The goal is to find the share of Se replaced by O at which the mean nearest-neighbour distance for Sn3Se4S2 (single layer) comes to 2.354 Å, within 0.020 Å. I ran PET-OMat-S calculations in UPET at several settings. For reference, the setup only allows runs at 0, 25, 50, 75 and 100 %.

At 75 %, the first calculation comes out at 2.288 Å. That falls short of the target. To find the direction, the second run is at 100 %, giving 2.226 Å. A straight-line fit to the last two runs points to about 48 %. The nearest setting is 50 %, with a result of 2.363 Å. Good enough, as it's inside the tolerance, and the search ends there.